Matching a wanted electron affinity among films that contain sulfur

We have 9 films that contain sulfur and want one with an electron affinity of 4.907 eV, allowing 0.010 eV. Calculations with PW91 in PySCF 2.15.1 are made for one candidate at a time. The atomic positions and cell shapes come from an earlier relaxation with PBEsol. Earlier calculations have already provided the band gap for all candidates. They are collected in the following table.

| candidate | crystal structure | film | band gap (eV) |
|---|---|---|---|
| Hg2SeS(11-20) | P3m1 | 8.5 Å | 0.98 |
| In2TeS(100) | Pmn2_1 | 8.4 Å | 0.77 |
| Cd2SeS(110) | – | 9 Å, S at the surface | 1.46 |
| PbS(001) | rock salt | 8.9 Å | 0.96 |
| HgS(110) | zinc blende | 12.5 Å | 0.52 |
| CdS(110) | zinc blende | 10.3 Å | 1.65 |
| CdHgTeS(11-20) | R3m | 8.7 Å | 1.04 |
| AlAgS2(110) | I-42d | 6.0 Å | 1.87 |
| Ba3Pb2S5(110) | – | 11 Å, Pb at the surface | 0.58 |

Earlier results for films that contain sulfur show that those with a larger band gap mostly have a smaller electron affinity. We use this to guide the choice.

Our first candidate, CdS(110), has an electron affinity of 4.335 eV. We fall short of the target, so the next candidate is Hg2SeS(11-20), with a smaller band gap of 0.98 eV. Its result is 4.515 eV. This is too low, so we turn to a crystal with a smaller band gap: HgS(110), whose band gap is 0.52 eV. It gives 4.913 eV. This is the crystal we were looking for, and the search ends here after three runs.